Among 11 thallium-doped crystals, which one has a change in volume per atom of 4.0 %? The tolerance is 0.1 %. Candidates are calculated one after another with PET-OMat-S in UPET. Earlier calculations provide one distance to the site's neighbours per candidate. The table lists these values.

| candidate | crystal structure | defect | mean distance to neighbours (Å) |
|---|---|---|---|
| CdHg4TeSe4 | Imm2 | Tl-doped, cell of 30 atoms | 2.79 |
| GeSn2Te2Se | P3m1 | Tl-doped, cell of 24 atoms | 3.16 |
| SiN2 | Pa-3 | Tl-doped, cell of 48 atoms | 2.17 |
| Nb2FePtSn2 | I-42d | Tl-doped, cell of 24 atoms | 2.92 |
| KNa3Al2In2 | P-4m2 | Tl-doped, cell of 32 atoms | 3.27 |
| MgCdSn2O6 | R3 | Tl-doped, cell of 40 atoms | 2.38 |
| MgGa2SnAs4 | I-42m | Tl-doped, cell of 32 atoms | 2.71 |
| CdCu2SiSe4 | I-4 | Tl-doped, cell of 32 atoms | 2.86 |
| BaSnO3 | cubic perovskite | Tl-doped, cell of 40 atoms | 3.02 |
| VInCd2As4 | I-4 | Tl-doped, cell of 32 atoms | 2.77 |
| CsRbSb2O6 | Fm-3m | Tl-doped, cell of 40 atoms | 2.84 |

Among thallium-doped crystals, a larger distance to the site's neighbours mostly goes with a smaller change in volume per atom. The search uses this rule to choose the next candidate. The search begins with Tl-doped VInCd2As4, which gives a change in volume per atom of 0.7 %. Too low, so we move to a smaller distance to the site's neighbours. The candidate is Tl-doped SiN2, at 2.17 Å. The calculation yields 4.0 %. The tolerance is met by this crystal. The search took two runs in total.